A search through crystals that contain hydrogen for a specific volume per atom

We have 13 crystals that contain hydrogen and want the one whose volume per atom is 10.48 Å³, give or take 0.20 Å³. Each candidate is calculated separately with rVV10 in the unnamed code. The mean atomic mass of each candidate, known in advance, is listed here.

\begin{tabular}{lrr}
\hline
candidate & structure & mean atomic mass (u) \\
\hline
ZnSi2H6 & P2\_1/c & 14 \\
MnH2O2 & C2/m & 18 \\
H4C9SN2 & C2/m & 11 \\
H4CN2O & P2\_1/c & 8 \\
H7C14IN2 & P-1 & 14 \\
VCuH4O4 & P-1 & 18 \\
AuHO2 & Pmn2\_1 & 57 \\
H11C23S2O2F5 & P-1 & 11 \\
H3C4O & P2\_1/c & 8 \\
As2TeH4C & P2\_1/c & 37 \\
ZnH6C2 & P2\_1/c & 11 \\
SiH22C16Br6N2F2 & P-1 & 16 \\
HgH4C3NCl2 & P-1 & 30 \\
\hline
\end{tabular}

Looking at earlier results for crystals that contain hydrogen, the ones with a higher mean atomic mass mostly show a larger volume per atom, so the mean atomic mass serves as a guide in the choice.

I started with H4CN2O, which gives 8.86 Å³. We are below the target, so I chose SiH22C16Br6N2F2, which has a higher mean atomic mass (16 u). The calculation gives 11.81 Å³. To bring the value down, the next candidate needs a lower mean atomic mass. That is H11C23S2O2F5, with 11 u, which gives 10.51 Å³. So this crystal is the one, found after three runs.